Matching a target effective electron mass within crystals that contain chlorine

To find a crystal among 14 crystals that contain chlorine with an effective electron mass of 0.260 mₑ to within 0.020 mₑ, sequential PBE calculations were carried out in GPAW. Values of the minimum direct gap from earlier calculations were available for all candidates and are given below.

```
candidate	structure	minimum direct gap (eV)
Cs3Br2Cl	P-6m2	4.34
Li4BrCl3	Cmmm	5.41
Cs2Sn2Br3Cl3	Pmmm	0.61
Mg2AsCl	P3m1	1.28
Cs2BrCl	C2/m	4.44
Cs2BrCl	P4mm	4.43
Cs2GaAgCl6	P-3m1	2.30
GaHgS2Cl	P2/m	0.89
Rb2BrCl	P4mm	4.17
Cs2SnPbCl6	P4/mmm	1.41
CsPbBrCl2	P4/mmm	1.81
Cs2Sn2I3Cl3	Pmmm	0.32
Hf2SeSCl4	P4/mmm	0.93
AlCuNCl	P3m1	1.97
```

For crystals that contain chlorine, earlier results indicated that the effective electron mass was mostly larger when the minimum direct gap was larger. The choice of candidates followed this trend.

First, 0.405 mₑ was obtained for Cs2BrCl (C2/m).

The value lay above the target, and the search moved to a smaller minimum direct gap. The candidate Cs2GaAgCl6, with a minimum direct gap of 2.30 eV, gave 0.740 mₑ.

The value for Cs2GaAgCl6 did not follow the rule of thumb and lay further from the target. The minimum direct gap alone thus did not decide the outcome, and the search proceeded. Since the value exceeded the target, the next candidate was chosen with a smaller minimum direct gap. The calculation for Cs2Sn2I3Cl3 (0.32 eV) yielded 0.088 mₑ.

From a straight line through the two latest results, the target was expected near a minimum direct gap of 0.84 eV. We therefore calculated GaHgS2Cl, with 0.89 eV, and obtained 0.245 mₑ.

The search among crystals ended here, as this candidate matched the target within the tolerance.